This part looks for a crystal among 14 crystals that contain zinc whose minimum direct gap is 1.071 eV, with a tolerance of 0.200 eV. Candidates are calculated one after the other with mBJ, using VASP 6.6.1. Before these calculations, the crystal structures were relaxed with PBEsol, which is another method. Each candidate's mean atomic mass is known in advance and appears in the table below.

```
candidate	structure	mean atomic mass (u)
ZnSi2GeO6	R3	29.0
Zn6TeSe3S2	C2	68.4
ZnCdC2O6	R-3	29.8
ZnF2	rutile	34.5
ZnPdF6	R-3	35.7
Zn3TeO6	R3	42.0
Zn2HgTe2Se	Imm2	110.9
Nb2ZnCdS7	C2	53.5
InGaZnO4	R3m	44.8
Mg4Zn3O7	R3m	29.0
ZnSnAsP	I2_12_12_1	72.5
Zn3HgS4	Cm	65.6
MgZnAs2O7	C2	32.0
Mg2ZnSnO4	I4mm	37.1
```

For crystals that contain zinc, previous calculations suggest that a higher mean atomic mass usually goes together with a smaller value of the minimum direct gap. The search made use of this trend.

For the first candidate, Zn3HgS4, the calculated minimum direct gap is 2.466 eV.

Since the result is above the target, a crystal with a higher mean atomic mass is chosen next. This is ZnSnAsP, whose mean atomic mass is 72.5 u, and it gives 1.187 eV.

This matches the target of 1.071 eV within the tolerance, so the search among the crystals ends here.